The question is at which biaxial strain in the (0001) plane the volume per atom of MgBr2 (CdI2 type) comes to 26.48 Å³, within 0.04 Å³. The runs use PBE+D3(BJ) in VASP 6.6.1. Only the settings -1, -0.5, 0, +0.5 and +1 % can be computed.

The first run, at +1 %, gives 26.67 Å³.
The value so far is too high. Since stretching a crystal usually gives it more volume, the next setting is 0 %. It gives 26.30 Å³.
From the last two runs, a straight line puts the target at about +0.49 %. At +0.5 %, the closest setting, the run gives 26.49 Å³.
This is within the tolerance. The search ends.